A search of point defects in crystals that contain selenium by change in volume per atom

The goal is to find which of 13 point defects in crystals that contain selenium has a change in volume per atom of −6.0 %, within 0.1 %. The change in volume per atom is calculated with PBE+D3(BJ) in GPAW 26.7.0, one candidate at a time.

We begin with known values. The following table gives the distance to the site's neighbours of each candidate from earlier calculations.

| candidate | crystal structure | defect | mean distance to neighbours (Å) |
|---|---|---|---|
| GaSe | P6_3mc | 12.5% Fe | 2.2739 |
| TaWSe2S2 | P3m1 | Cr-doped, cell of 24 atoms | 2.4285 |
| NbWSe2S2 | P-6m2 | 25% N | 2.0410 |
| TaSeS | P3m1 | 25% As | 2.7791 |
| TiVSe2S2 | P3m1 | 12.5% Cl | 2.4996 |
| TaSe2 | P6_3/mmc | Te-doped, cell of 24 atoms | 2.7906 |
| Mg2Cd4Se3S3 | P-3m1 | 25% Ag | 2.7106 |
| HfTi4Se10 | P-3m1 | 3.33% Sb | 2.7884 |
| Ga3InSe4 | P3m1 | Bi-doped, cell of 32 atoms | 2.6830 |
| PtSeS | P2/m | 25% Sb | 2.6542 |
| Bi4Se3 | R-3m | S-doped, cell of 28 atoms | 2.7861 |
| Ga7InSe8 | Pm | 12.5% Cl | 2.7912 |
| W3MoSe6S2 | P3m1 | 16.7% Sb | 2.8711 |

Earlier results for point defects in crystals that contain selenium show a trend. Those with a larger distance to the site's neighbours mostly have a larger change in volume per atom. We use this to guide the choice.

I started with PtSeS with 25% Sb. The calculation gives 2.5 %. Since the value is too high, the search moves to a smaller distance to the site's neighbours. The next candidate is NbWSe2S2 with 25% N, with 2.0410 Å. It gives −6.0 %. The target of −6.0 % is met within the tolerance. The search over crystals took two runs.